We look for a volume per atom of 13.0 Å³, within 0.2 Å³, among 10 crystals of space group Amm2. One crystal is calculated at a time. The method is PBEsol, and the program is VASP 6.6.1.

Below is the mean atomic mass of each candidate, known before the search.

```
candidate,mean atomic mass (u)
Mo6BC3,62
Zr2VW3Si3,97
Fe6CoPt,74
WSnO5,55
TiNiSi4,36
Cu4Hg2GeSnO8,61
Si3SnC4,31
YSc2Al3N6,29
Ta2SN,102
Al3InSb4,85
```

The choice of candidate relies on earlier results for crystals of space group Amm2. In those results, the volume per atom is mostly larger where the mean atomic mass is higher.

The first crystal tried is WSnO5, with a volume per atom of 14.0 Å³.

The value is too high. The next crystal, Si3SnC4, has a lower mean atomic mass of 31 u. The result is 11.6 Å³.

The value is too low. The next crystal, TiNiSi4, has a higher mean atomic mass of 36 u. The result is 13.1 Å³.

The result is within the tolerance of the target. This crystal is the answer, found after three runs.